Matching a wanted elastic constant C12 within crystals of three elements

The elastic constant C12 should be 80.0 GPa, within 2.0 GPa. Candidates: 8 crystals of three elements, calculated in turn with MACE-MPA-0+D3(BJ) in MACE. The candidates and their mean nearest-neighbour distances, as found in earlier calculations, are as follows.

| candidate | mean nearest-neighbour distance (Å) |
|---|---|
| Mg3ZnSe4 (P3m1) | 2.53 |
| Hf3Si3N8 (R3) | 1.79 |
| LiBiO3 (R-3c) | 1.95 |
| MgZn4Te5 (R3m) | 2.66 |
| Mg2AsCl (P3m1) | 2.53 |
| Al3GaS6 (R3) | 2.37 |
| In2SeS (P-6m2) | 2.60 |
| Cs3AgO (P6_3/mmc) | 3.04 |

For crystals of three elements, earlier results link mean nearest-neighbour distance and elastic constant C12: where the mean nearest-neighbour distance is larger, the elastic constant C12 is mostly lower. This sets the order of the search. The search starts at In2SeS, which gives an elastic constant C12 of 28.6 GPa. To bring the value up, LiBiO3 is chosen for its smaller mean nearest-neighbour distance (1.95 Å). Result: 87.2 GPa. Too high, so a crystal with a larger mean nearest-neighbour distance is next: Mg3ZnSe4 (mean nearest-neighbour distance 2.53 Å). It gives 44.0 GPa. Too low, so a crystal with a smaller mean nearest-neighbour distance is next: Al3GaS6 (mean nearest-neighbour distance 2.37 Å). It gives 80.6 GPa. The result is close enough to 80.0 GPa, and the search ends with this crystal.